Goal: find the pressure that brings the density of Sr2HfTiO6 (P4/mmm) to 6.424 g/cm³, give or take 0.030 g/cm³. Method: PET-OMat-S, code: UPET 0.3.1. Runs are possible only at 0, 5, 10 and 15 GPa.

Our first setting is 15 GPa. It gives 6.728 g/cm³.

Our last value was too high, and since pressure raises the density, we know where to look next. The run at 5 GPa gives 6.409 g/cm³.

That is within the tolerance, so the search ends here.